Finding a target defect formation energy among point defects in crystals that contain bismuth

Among 10 point defects in crystals that contain bismuth, one with a defect formation energy of 1.1 eV, within 0.1 eV, is sought. Calculations use PBE+D3(BJ) in GPAW, for one candidate at a time. Earlier calculations give the maximum shift of a host atom of each candidate. The table lists these values.

```
candidate    crystal structure                                                                                defect  max. shift of a host atom (Å)
MnBi2Te4                  R-3m                                                   Te-on-Mn antisite, cell of 28 atoms                          0.198
BiSeI                     Pnma                                                     Se interstitial, cell of 25 atoms                          0.686
Bi4Te3S3                    Cm                                           Te vacancy (next to 6 Bi), cell of 29 atoms                          0.416
Bi4Se3                    R-3m  Se vacancy (6-fold site), +0.8% biaxial strain in the (0001) plane, cell of 27 atoms                          0.142
BiSe                     P-3m1                                     Bi-on-Se antisite (site 3 of 3), cell of 36 atoms                          0.123
Bi6TeSe5                  P3m1                                     Se-on-Bi antisite (site 1 of 6), cell of 36 atoms                          0.063
Bi4Sb2Te5Se               P3m1                                     Sb-on-Bi antisite (site 3 of 4), cell of 36 atoms                          0.072
BiSbS3                      Cm                                            S vacancy (next to 2 Sb), cell of 29 atoms                          0.145
BiSCl                     Pnma                                                           S vacancy, cell of 23 atoms                          0.493
BiSI                      Pnma                                                    Bi-on-S antisite, cell of 24 atoms                          0.298
```

In earlier results for point defects in crystals that contain bismuth, the maximum shift of a host atom and the defect formation energy mostly rise together. A larger maximum shift of a host atom thus points to a higher defect formation energy. This guides the choice.

The search begins with the Se interstitial in BiSeI, which gives a defect formation energy of 1.5 eV. This is too high. So a crystal with a smaller maximum shift of a host atom is next: the S vacancy in BiSCl, with a maximum shift of a host atom of 0.493 Å. It gives 1.7 eV. This result goes the wrong way. By the rule of thumb, the S vacancy in BiSCl should have come closer. Clearly the maximum shift of a host atom is not the only factor. The search continues. Since the result is too high, the Bi-on-S antisite in BiSI comes next. Its maximum shift of a host atom of 0.298 Å is smaller. The calculation gives 2.1 eV. The Bi-on-S antisite in BiSI does not follow the rule of thumb. Its result is further from the target. Other factors besides the maximum shift of a host atom must matter. We go on. Since the result is too high, the Se-on-Bi antisite in Bi6TeSe5 comes next. Its maximum shift of a host atom of 0.063 Å is smaller. The calculation gives -0.4 eV. A straight line through the last two results puts the target at a maximum shift of a host atom of about 0.204 Å. Of the crystals left, the Te-on-Mn antisite in MnBi2Te4 comes nearest, with 0.198 Å. It gives 1.1 eV. This meets the target of 1.1 eV, so the search ends here.